We search 11 crystals that contain phosphorus for one with a minimum direct gap of 2.813 eV within 0.090 eV, calculating minimum direct gap with PBE0 in VASP 6.6.1 for one candidate at a time. Structural relaxation was performed with r2SCAN before the property calculations.

Prior values of mean atomic mass for every candidate are given in the table below.

| candidate | structure | mean atomic mass (u) |
|---|---|---|
| B5As2P3 | R3m | 29.68 |
| In5As4P | I-4m2 | 90.48 |
| AlGa2InP4 | P3m1 | 50.64 |
| InB2PN2 | P3m1 | 32.57 |
| AlGaPN | R3m | 35.42 |
| B5Sb2P3 | R3m | 39.05 |
| In3BiP2 | I-4m2 | 102.56 |
| BaSrHgP2 | Cmc2_1 | 97.50 |
| GaB2SbP2 | P3m1 | 45.84 |
| AlB2PN2 | P3m1 | 17.93 |
| AlB2SbP2 | P3m1 | 38.72 |

Among crystals that contain phosphorus, previous calculations indicate that those with a higher mean atomic mass mostly have a smaller minimum direct gap, which is used to select the next candidate.

The first candidate, GaB2SbP2, gives a minimum direct gap of 1.806 eV.

The value falls short of the target. B5As2P3, whose mean atomic mass is lower at 29.68 u, is calculated next. It gives 4.200 eV.

From a linear fit to the last two results, the target corresponds to a mean atomic mass near 39.04 u. B5Sb2P3, at 39.05 u, is calculated next: 2.767 eV.

B5Sb2P3 meets the target with 2.767 eV (target 2.813 eV), after three runs.